Among 8 crystals that contain germanium, I wanted one with a maximum zone-centre phonon frequency without LO shift of 757 cm⁻¹, to within 20 cm⁻¹. The maximum zone-centre phonon frequency without LO shift was calculated with PET-OMat-S in UPET for one candidate at a time. I collected the bulk modulus of the candidates from earlier calculations in this table:

```
candidate,structure,bulk modulus (GPa)
Fe6GeSnC2,P4/mmm,200.95
GeSnPb2,P3m1,30.28
Si9Ge3N16,P1,201.62
ZrTiGe2,Pmn2_1,123.32
Ge15Pb,P3m1,50.23
Si5Ge7,Cm,69.77
Si7Ge2Pb,R3m,68.53
Ge5Te3Se2,R-3m,45.97
```

In earlier results for crystals that contain germanium, the maximum zone-centre phonon frequency without LO shift is mostly higher when the bulk modulus is higher. This trend guides the choice.

1. I started with Si9Ge3N16, which gives 997 cm⁻¹.
2. Above the target, so I went to a lower bulk modulus. ZrTiGe2 (123.32 GPa) gives 271 cm⁻¹.
3. Too low. I moved to Fe6GeSnC2, whose bulk modulus is higher at 200.95 GPa, and got 756 cm⁻¹.

That is close enough to 757 cm⁻¹, so the search ends with this crystal.